Finding the biaxial strain in the (001) plane that gives NaIO4 (I4_1/a) a chosen in-plane stress

The task is to find the biaxial strain in the (001) plane at which NaIO4 (I4_1/a) has an in-plane stress of -0.3 GPa. A deviation of 0.1 GPa is allowed. Each run uses PBEsol in VASP. The calculations can be done only at -1, -0.5, +0.5 and +1 %.

The first run is at +0.5 %. It gives 0.3 GPa.
The last result was too high. The next step follows from the fact that more stretching needs more tensile stress. We therefore try -0.5 %. The run gives -0.3 GPa.
The result agrees with -0.3 GPa within the tolerance. The search ends after two runs.